The aim is to find the pressure at which MgSnO2 (P4mm) has an effective electron mass of 0.44 mₑ, to within 0.01 mₑ. Each trial setting is calculated with PBE+D3(BJ) using VASP. Runs are available at 0, 2, 4 and 6 GPa and at no other settings.

We begin at 2 GPa and obtain 0.46 mₑ.

This is too high. With a single run we cannot tell which direction to move, so a second run is made at 0 GPa. It gives 0.51 mₑ.

The result went in the wrong direction, so we turn around to 4 GPa, which gives 0.44 mₑ.

The result is close enough to the target of 0.44 mₑ, and no further runs are needed.